# Setting the mean nearest-neighbour distance of Zn2NCl (P3m1) by variation of biaxial strain in the (0001) plane

The aim is to find the biaxial strain in the (0001) plane that brings the mean nearest-neighbour distance of Zn2NCl (P3m1) to 2.0445 Å, within a tolerance of 0.0010 Å. The calculations are carried out with PET-MAD-S 1.6+D3(BJ) in UPET. Only the settings -1, 0, +1 and +2 % were available for the calculations.

At -1 %, the result was 2.0241 Å.

It is known that stretching a crystal usually moves its atoms apart. As the present value is too low, the search moved to 0 %, which gave 2.0307 Å.

According to a linear estimate based on the last two runs, the target lies at about +2.1 %. The nearest possible setting is +2 %, and it gave 2.0444 Å.

With 2.0444 Å at +2 %, the target of 2.0445 Å is met. The search is complete after three runs.